## Finding a target density of states near the Fermi level among films that contain silver

Among 12 films that contain silver, we look for one with a density of states near the Fermi level of 0.22 states/eV per atom, within 0.03 states/eV per atom. We calculate candidates one by one with r2SCAN in the unnamed code. Previous calculations supply the mean nearest-neighbour distance for all candidates, which the table shows.

| candidate | crystal structure | film | mean nearest-neighbour distance (Å) |
|---|---|---|---|
| Th4CuAg(101) | – | 9 Å, Ag at the surface | 2.959 |
| Cu7Ag2(110) | – | 11 Å, Ag at the surface | 2.514 |
| ScAgGe(10-10) | P-62m | 3.9 Å | 2.664 |
| Al3Ag(11-20) | – | 10 Å, Ag at the surface | 2.736 |
| Ag3Pd(100) | I4/mmm | 10.3 Å | 2.813 |
| CsAgF3(100) | I4/mcm | 9.5 Å | 2.251 |
| BaMgAgGe2(100) | I-4m2 | 6.8 Å | 2.755 |
| CuAg2(001) | – | 12 Å, Cu at the surface | 2.709 |
| YMgAg(10-10) | P-62m | 19.6 Å | 2.913 |
| BaCuAgGe2(100) | – | 9 Å, Cu at the surface | 2.667 |
| AgAu3(100) | I4/mmm | 4.1 Å | 2.837 |
| In4CuAg(100) | I422 | 10.2 Å | 2.735 |

For films that contain silver, earlier results link a larger mean nearest-neighbour distance to a higher density of states near the Fermi level in most cases. We let this steer the search. The first candidate is Al3Ag(11-20). It gives 0.41 states/eV per atom. We need a lower value, so we choose ScAgGe(10-10), with a smaller mean nearest-neighbour distance of 2.664 Å. Its result is 0.82 states/eV per atom. Against the rule of thumb, ScAgGe(10-10) leaves us further from the target, which shows the limits of the mean nearest-neighbour distance as a guide. Since the value lies above the target, we move to a smaller mean nearest-neighbour distance and take CsAgF3(100), at 2.251 Å. It yields 0.24 states/eV per atom. The result lies within the tolerance of the target, which makes this the crystal we seek.